The task is to find the pressure at which the volume per atom of HfN (rock salt) reaches 11.24 Å³, within 0.03 Å³. We answer it with PET-OMAD-S calculations in UPET. Here the available settings are 0, 3, 6 and 12 GPa, and results exist for no others.

The search opens with a run at 0 GPa, which gives 11.37 Å³.

As the value we have is too high, we use the fact that pressure lowers the volume per atom to decide where to go next. This points to 3 GPa, for which the calculation gives 11.24 Å³.

At 3 GPa we obtain 11.24 Å³, close enough to 11.24 Å³, so the search is complete after two runs.